### Finding the share of Nb replaced by V at which TaNbN2 (P31m) reaches a target lattice parameter c

Which share of Nb replaced by V gives TaNbN2 (P31m) a lattice parameter c of 5.85 Å, within 0.01 Å? Runs with PBE in SIESTA are carried out until this is settled. Only the settings 0, 33.3, 66.7 and 100 % can be used in the calculations.

We begin at 100 % and obtain 5.61 Å.
An extreme setting was tried first. Its result falls short of the target, which leaves settings on one side only. Next: 33.3 %, with 5.82 Å.
Since the previous step did not go far enough, the search continues at 0 %, with the result 5.85 Å.
This agrees with the target of 5.85 Å within the tolerance, which concludes the search after three runs.

The following table records each of the preceding runs, arranged in the order in which they were made.

```
share replaced (%)	c (Å)
100	5.61
33.3	5.82
0	5.85
```